## Screening crystals that contain sodium by mean nearest-neighbour distance

The aim is a crystal with a mean nearest-neighbour distance of 3.20 Å, within 0.04 Å, chosen from 12 crystals that contain sodium. Candidates are calculated one by one with PBE in GPAW. I already know the mean atomic mass of all candidates. Here it is:

```
candidate       structure  mean atomic mass (u)
Na2WS4             spinel                 51.15
NaVO3                C2/c                 24.39
NaAgO        half-Heusler                 48.95
NaS2                I-42d                 29.04
NaSn2As2             R-3m                 82.05
NaBiTe2            P4/mmm                121.79
Na4Ag2SbAs           Amm2                 63.05
NaLiGe2                C2                 43.80
Na2NbZnO4           P-6m2                 33.53
Na3ScI6             Fm-3m                 87.53
Na2Li4CdCl8        I4/mmm                 31.32
NaAu3S2              C2/m                113.00
```

I rely on a pattern seen earlier for crystals that contain sodium: those with a higher mean atomic mass mostly show a larger mean nearest-neighbour distance.

Starting with NaS2, I get 2.35 Å. The result is too low. The next candidate should have a higher mean atomic mass, so I take Na3ScI6, with 87.53 u, and obtain 3.17 Å. This is near enough to 3.20 Å, and I take this crystal as the one sought.